For Zn2SO4 (P2/c), the biaxial strain in the (001) plane giving a density of 3.713 g/cm³, within 0.007 g/cm³, was sought. The runs used MACE-MPA-0+D3(BJ) in MACE 0.3.16. Runs were available for -1.5, -0.75, 0, +0.75 and +1.5 %, and only for these.

At 0 %, the starting point, the result was 3.743 g/cm³. The result up to this point was too high, and stretching a crystal usually lowers its density. The search accordingly moved to +1.5 %, where the value was 3.675 g/cm³. Taking a straight line through the previous two runs, the target lay at about +0.66 %. +0.75 % was the nearest setting available and gave 3.710 g/cm³. The search ended here, since the result was within the tolerance.